## Finding the strain along [010] under uniaxial stress that gives HfSnO4 (Cmmm) a chosen effective hole mass

For HfSnO4 (Cmmm), the strain along [010] under uniaxial stress is to be found at which the effective hole mass comes to 1.685 mₑ ± 0.006 mₑ. Each setting is calculated with PBEsol in VASP 6.6.1. Calculations are available only at the following settings: -2, -1, 0, +1 and +2 %.

A first calculation at 0 % returns 1.652 mₑ. This is too low. One run does not show which way to move, so a second run is made at +1 %. It gives 1.683 mₑ. That is within the tolerance, and no further run is needed.